## Searching crystals of space group Pm for a chosen effective electron mass

To find which of 8 crystals of space group Pm reaches an effective electron mass of 0.58 mₑ, to within 0.03 mₑ, the candidates go through PBE calculations in CP2K 2026.2 one at a time. The atomic positions and cell shapes were taken from rev-vdW-DF2 relaxations done beforehand.

From earlier calculations, the minimum direct gap of each candidate is already known:

| candidate | minimum direct gap (eV) |
|---|---|
| Ge3SnSe4 | 0.8 |
| Ge8Se7S | 0.7 |
| WMo3O12 | 2.2 |
| CrMo3O12 | 1.3 |
| WMo3Te4Se4 | 0.9 |
| Ge3SnO4 | 1.6 |
| Sn4Se3S | 0.7 |
| WMo3Se4S4 | 1.0 |

A pattern from earlier results for crystals of space group Pm helps here: those whose minimum direct gap is larger mostly have an effective electron mass that is larger.

First up is WMo3Se4S4, which gives 0.67 mₑ. The value is above the target, so the next choice is WMo3Te4Se4, with a smaller minimum direct gap of 0.9 eV, and it gives 0.57 mₑ. That is close enough to the target to end the search, after two runs, with this crystal.